## AlRu (CsCl type): the strain along [110] under uniaxial stress required for a prescribed density

Calculations at the r2SCAN level in the unnamed code were used to locate the strain along [110] under uniaxial stress at which AlRu (CsCl type) attains a density of 8.106 g/cm³, to within 0.009 g/cm³. Runs can be carried out only at -2.4, -1.2, 0, +1.2 and +2.4 %, with no intermediate settings.

Starting at 0 %, we obtain 8.019 g/cm³. With the current value too low, the choice of the next setting follows from the fact that stretching a crystal usually lowers its density. Accordingly, -2.4 % is calculated next and yields 8.107 g/cm³. With this result inside the tolerance, the search stops, having taken two runs in total.